**Tuning the lattice parameter c of Ba2In2O5 (Ima2) by share of Ba replaced by Sr**

For Ba2In2O5 (Ima2), we look for the share of Ba replaced by Sr that gives a lattice parameter c of 6.063 Å within 0.006 Å, using PBE calculations in SIESTA. We restrict the calculations to the settings 0, 25, 50, 75 and 100 %, since the setup admits no others.

We start at 25 % and obtain 6.030 Å.

This is too low, and one run does not show which way to go, so we make a second run at 50 %. It gives 6.004 Å.

We turn back and try 0 % instead. The result is 6.059 Å.

With this result inside the tolerance around the target of 6.063 Å, the search concludes after three runs.

Below we list the runs described so far, one row per run, in order of execution.

| share replaced (%) | c (Å) |
|---|---|
| 25 | 6.030 |
| 50 | 6.004 |
| 0 | 6.059 |